The aim is to find the pressure at which TaB2 (P6/mmm) has a density of 12.39 g/cm³ to within 0.02 g/cm³, using PBE in CP2K 2026.2. Calculations can only be run at the following settings: 0, 3, 6 and 9 GPa.

At 0 GPa the result is 12.26 g/cm³.

The value so far is too low. Since pressure raises the density, the next run uses 3 GPa, which gives 12.38 g/cm³. This is close enough to 12.39 g/cm³, and the search ends after two runs.